To find a crystal with a maximum instantaneous d-shell moment of 0.901 μB (within 0.090 μB) among 12 crystals that contain oxygen, I ran PBEsol+DMFT calculations in w2dynamics, one candidate after another. For the geometries, I used structures that had been relaxed with r2SCAN beforehand. DMFT describes the paramagnet at 600 K. Here are the maximum lasting d-shell moments of the candidates, as known from previous calculations:

| candidate | structure | max. lasting moment of a d shell (μB) |
|---|---|---|
| MnCdO3 | I4/mcm | 2.92 |
| CaCuO2 | P4/mmm | 0.22 |
| V2O5 | Pmmn | 0.04 |
| Sr2CaRuO6 | I4/m | 1.44 |
| PdPb3O4 | I4/mmm | 0.02 |
| K2TaRuO6 | Fm-3m | 2.23 |
| Y5Mo2O12 | C2/m | 0.34 |
| MnBiO3 | R3m | 3.87 |
| Sr2ZrRuO6 | I4/m | 1.69 |
| SrLaTi2O6 | I-42m | 0.19 |
| NbInO4 | P2/c | 0.02 |
| VO2 | P4_2/mnm | 0.66 |

For crystals that contain oxygen, previous results suggest that where the maximum lasting d-shell moment is larger, the maximum instantaneous d-shell moment is mostly larger too. I let that guide the search.

For VO2, the first candidate, the maximum instantaneous d-shell moment came out as 1.574 μB.

With the result too high, I turned to PdPb3O4, which has a smaller maximum lasting d-shell moment (0.02 μB), and obtained 0.919 μB.

So this is the crystal in question, and the search ended after two runs.